One candidate at a time, the formation energy of 10 crystals of space group I-4m2 is calculated with LDA in Quantum ESPRESSO until one lies within 0.10 eV/atom of -2.85 eV/atom. For each candidate, the mean nearest-neighbour distance is already known from earlier calculations:

```
candidate  mean nearest-neighbour distance (Å)
KGaF4                                    1.919
Ga3As2P                                  2.387
Cd4HgSeS4                                2.506
AlIn2Sb3                                 2.720
In2BSb3                                  2.565
Cd4PbSeS4                                2.537
NbGeO4                                   1.964
In2BAs2P                                 2.337
LiLaSb2O7                                2.022
RbGaF4                                   1.941
```

Earlier results for crystals of space group I-4m2 show that those with a larger mean nearest-neighbour distance mostly have a higher formation energy, and this guides the choice.

1. For NbGeO4, the first candidate, the formation energy comes out as -2.33 eV/atom.
2. This is too high, so a crystal with a smaller mean nearest-neighbour distance is next: KGaF4, with 1.919 Å. It gives -2.83 eV/atom.

With this result, the crystal sought has been found.